# Screening crystals that contain lead by effective electron mass

Which of these 10 crystals that contain lead has an effective electron mass of 0.97 mₑ, within 0.03 mₑ? We find out by running LDA in GPAW on one candidate at a time.

Earlier calculations already give the band gap of each candidate, so we list them here.

```
candidate   structure  band gap (eV)
CsPbBr2F       P4/mmm            1.4
HfTi2Pb3O9         Cm            2.0
RbPbI2Br         Pmmm            1.8
ZrHfPb2S6      Pmc2_1            0.9
TaPb2BiO6        I4/m            1.2
SiSnPbO6           P2            1.6
WMoPb2O8          I-4            2.6
MoPbO4         I4_1/a            2.4
GePbTeSe          R3m            0.3
RbNaPb2Cl6     P4/mmm            1.4
```

For crystals that contain lead, earlier results tell us something useful: when the band gap is larger, the effective electron mass is mostly larger too. So we let the band gap steer the search. Our first calculation, for ZrHfPb2S6, gives an effective electron mass of 0.65 mₑ. That is too low, so we pick a crystal with a larger band gap: SiSnPbO6, at 1.6 eV, which gives 0.51 mₑ. That goes against the rule of thumb: SiSnPbO6 takes us away from the target. Clearly band gap isn't the whole story, so we continue. Since we're below the target, we try WMoPb2O8, with its larger band gap of 2.6 eV. It gives 0.99 mₑ. Here we find it: this is the crystal we are after.